## Finding the isotropic strain that gives PbF2 (fluorite) the wanted pressure

For PbF2 (fluorite), we search for the isotropic strain that gives a pressure of -3.28 GPa, within 0.30 GPa. Each run uses PBEsol in the unnamed plane-wave code. We pick the answer from -3, -2.5, -2, -1.5, -1, -0.5, +0.5, +1, +1.5, +2, +2.5 and +3 %, because those are the only settings we can run.

At -1.5 %, the first calculation yields 3.85 GPa. So far the result is too high. We know that compressing the lattice raises the pressure, so the next run uses +0.5 % and gives -1.11 GPa. The linear estimate from the last two runs points to about +1.38 %, so we run the nearest setting, +1.5 %, and get -3.07 GPa. This lies within the tolerance, so the search stops here after three runs.